This experiment searches 9 crystals of space group Pm for a density of 8.27 g/cm³, with a tolerance of 0.20 g/cm³. The density of each candidate is obtained separately with MACE-MPA-0 in MACE.

The mean atomic mass of each candidate is already known and is listed below.

```
candidate,mean atomic mass (u)
ZrHf2Pb3O9,80.92
InCu3Ag2Sn2,94.83
Ti3Co2NiSi2Ge,49.88
BaZrAl4Si3Ge,49.34
Fe5CoNi2B8,33.88
Zr4HfWN6,67.61
CoNi2Cu3Sn2,75.55
Li4Cd2SiGeO8,30.08
HfTiCr2N2,59.73
```

Within crystals of space group Pm, the mean atomic mass and the density have so far tended to rise together, those with a higher mean atomic mass mostly having a higher density. This informs the selection. The first candidate is Fe5CoNi2B8, and its density comes out at 7.19 g/cm³. Since the value lies below the target, BaZrAl4Si3Ge is chosen for its higher mean atomic mass of 49.34 u. Its result is 3.87 g/cm³. For BaZrAl4Si3Ge the value moved in the wrong direction. The mean atomic mass is thus not the only factor, and further candidates are calculated. Since the value lies below the target, InCu3Ag2Sn2 is chosen for its higher mean atomic mass of 94.83 u. Its result is 8.39 g/cm³. That identifies the crystal in question, and the search stops here.